**A target formation energy among crystals of space group Imm2 that contain nitrogen**

Among 8 crystals of space group Imm2 that contain nitrogen, we look for one with a formation energy of −0.51 eV/atom, to within 0.05 eV/atom. Each candidate is calculated in turn with PBE+D3(BJ), using GPAW 26.7.0.

We already know the mean atomic mass of all candidates, as follows.

```
candidate   mean atomic mass (u)
InB3N4                     25.41
ScAlB10N12                 14.51
Al4AsPN2                   30.23
B4PN3                      14.53
B4SbN3                     25.88
B4AsPN2                    22.14
AlB3N4                     14.43
B3SbN4                     26.28
```

In earlier results for crystals of space group Imm2 that contain nitrogen, the mean atomic mass and the formation energy mostly rise together: a higher mean atomic mass tends to come with a higher formation energy. This informs which candidate we take. We start with AlB3N4, which gives −0.80 eV/atom. We are below the target, so we move to a higher mean atomic mass and take ScAlB10N12 (14.51 u). The result is −0.99 eV/atom. With ScAlB10N12, the value went the wrong way despite the rule of thumb. Evidently the mean atomic mass is not the only factor, and the search goes on. Since the value is too low, we pick a candidate with a higher mean atomic mass. That is B4AsPN2, at 22.14 u, which yields 0.47 eV/atom. The result exceeds the target. Next comes B4PN3, with a lower mean atomic mass of 14.53 u, and it gives −0.49 eV/atom. This crystal satisfies the requirement, and we can stop after four runs.